**Finding the biaxial strain in the (010) plane that gives TiTa2Nb2N5 (C2/m) the density we want**

Our goal here is a density of 10.40 g/cm³ for TiTa2Nb2N5 (C2/m), within 0.02 g/cm³. We vary the biaxial strain in the (010) plane and calculate each setting with PBEsol in the unnamed code. The settings we can actually compute are 0, +1, +2 and +3 %, and that is the full list.

We begin with 0 %, which gives 10.73 g/cm³. Right now we are too high. Here the physics helps: stretching a crystal usually lowers its density. That points us to +1 %, which gives 10.56 g/cm³. A straight line through our last two results says about +1.9 %. We pick +2 %, the setting nearest to it, and get 10.40 g/cm³. That is within the tolerance, so we stop here after three runs.